**Finding a crystal with a given ionisation energy among films that contain caesium**

We have 11 films that contain caesium. We want one with an ionisation energy of 2.90 eV, give or take 0.20 eV. Each candidate is calculated separately with PBE0@PBE in GPAW. Before these calculations, the structures were relaxed. The method used for that step was PBE. We already know the band gap for every candidate from earlier calculations. Here they are.

\begin{tabular}{lrrr}
\hline
candidate & crystal structure & film & band gap (eV) \\
\hline
Cs2PbCl6(111) & Fm-3m & 12.5 Å & 3.41 \\
Cs3Na6B3S2O7(100) & – & 9 Å, S at the surface & 3.62 \\
CsLaNF(11-20) & R3m & 7.7 Å & 2.20 \\
Cs2Se3(100) & Cmc2\_1 & 12.2 Å & 2.47 \\
CsMgCl3(11-20) & – & 7 Å, Cl at the surface & 6.74 \\
CsKSnCl6(110) & F-43m & 7.4 Å & 4.88 \\
CsMgICl2(11-20) & – & 7 Å, I at the surface & 5.15 \\
Cs3Na6B3Se2O7(100) & – & 9 Å, Se at the surface & 3.44 \\
CsNa2BO3(100) & – & 9 Å, O at the surface & 4.07 \\
Cs2O(11-20) & R-3m & 8.5 Å & 2.58 \\
CsGeBr3(11-20) & R3m & 12.0 Å & 3.71 \\
\hline
\end{tabular}

For films that contain caesium, a larger band gap mostly goes with a higher ionisation energy. Earlier results show this. It helps us pick the next candidate.

The first candidate is CsGeBr3(11-20). Its ionisation energy comes out as 6.54 eV. The target is lower than this. We move to a crystal with a smaller band gap. That is CsLaNF(11-20), at 2.20 eV. The result is 2.97 eV. This crystal is the one we wanted. The search ends after two runs.